### Adjusting the strain along [001] under uniaxial stress to bring CaS (rock salt) to a target volume per atom

Aim: find the strain along [001] under uniaxial stress at which CaS (rock salt) has a volume per atom of 23.54 Å³ (tolerance 0.03 Å³). Method: PBE, run in SIESTA. The available settings are -1.2, 0, +1.2 and +2.4 %. No runs are possible between or beyond them.

Began at 0 % and got 23.34 Å³.

As the value is too low and stretching a crystal usually gives it more volume, the search moves to +2.4 %. This gives 23.74 Å³.

Drawing a straight line through the last two points puts the target near +1.2 %. The closest setting on offer is +1.2 %. Result: 23.54 Å³.

That meets the target of 23.54 Å³ within tolerance. No further runs needed.